### Share of Te replaced by Se needed to reach a target lattice parameter b in GaTe (single layer)

The task is to find the share of Te replaced by Se at which GaTe (single layer) has a lattice parameter b of 23.15 Å, to within 0.07 Å. The calculations use PBE in GPAW. Keep in mind that runs exist only for 0, 33.3, 50, 83.3 and 100 %, so the answer must be one of these settings.

At 0 %, the starting point, the result is 23.91 Å.

The search began at one boundary of the settings, where the value proved too high. Moving to the only side left, it tries 33.3 % and finds 23.47 Å.

From the last two runs, a linear estimate places the target at roughly 58 %. The next run is at 50 %, the closest available setting, and yields 23.14 Å.

This is close enough to 23.15 Å to stop, after three runs in total.